The task is to find, among 10 crystals that contain sulfur, one with an effective electron mass of 0.17 mₑ, to within 0.01 mₑ. Each candidate needs its own PBEsol+D3(BJ) calculation in GPAW 26.7.0. The crystal structures were relaxed with r2SCAN before these calculations.

The table below lists the minimum direct gap of each candidate, taken from earlier calculations.

| candidate | structure | minimum direct gap (eV) |
|---|---|---|
| MgCd5SeS5 | P31m | 1.2 |
| ZnCd5Se3S3 | P3m1 | 0.6 |
| MgZn2CdS4 | P3m1 | 1.5 |
| Cd5PbSe3S3 | P3m1 | 0.8 |
| BeCd5Se3S3 | P3m1 | 0.6 |
| Cu2B2SeS3 | C2 | 1.7 |
| ZnCdSeS | P3m1 | 0.7 |
| Zn5HgS6 | Pm | 1.2 |
| MgCd5Se3S3 | P3m1 | 0.8 |
| ZnCd5SeS5 | P31m | 1.0 |

For crystals that contain sulfur, previous calculations show that minimum direct gap and effective electron mass mostly rise together. A larger minimum direct gap thus points to a larger effective electron mass, and we choose accordingly.

1. The first candidate is Zn5HgS6, and its effective electron mass comes out as 0.14 mₑ.
2. That is too low, so the next candidate has a larger minimum direct gap: MgZn2CdS4, with 1.5 eV. It gives 0.17 mₑ.

That matches the target of 0.17 mₑ, and the search ends after two runs.